## Identifying a crystal with a chosen electron affinity among films that contain sulfur

We search 10 films that contain sulfur for one with an electron affinity of 2.10 eV to within 0.08 eV, computing each candidate in turn with HSE06 in VASP. The structures used here were obtained from an earlier relaxation with PBE.

The table lists the band gap for every candidate, taken from previous calculations.

| candidate | crystal structure | film | band gap (eV) |
|---|---|---|---|
| OsS2(001) | Pa-3 | 11.3 Å | 1.156 |
| Mg2TeS(010) | Cm | 10.8 Å | 3.117 |
| HfPbS3(010) | Pnma | 5.7 Å | 2.601 |
| Li4SeS(11-20) | R-3m | 6.2 Å | 3.871 |
| SnS(010) | Pnma | 8.1 Å | 1.623 |
| Ge3TeSeS(010) | Cm | 8.0 Å | 1.437 |
| Pb3SeS2(11-20) | P-3m1 | 8.6 Å | 1.955 |
| Ba2S3(110) | I4_1md | 4.3 Å | 2.744 |
| SiS2(110) | I-42d | 7.6 Å | 3.392 |
| Pb4SeS3(10-10) | R-3m | 6.2 Å | 0.821 |

For films that contain sulfur, a smaller electron affinity has mostly been found together with a larger band gap, and the selection relies on this.

First, SiS2(110) is calculated, yielding 4.12 eV. Too high: the next candidate needs a larger band gap. Li4SeS(11-20), at 3.871 eV, yields 2.04 eV. The search concludes with this crystal, which matches the target.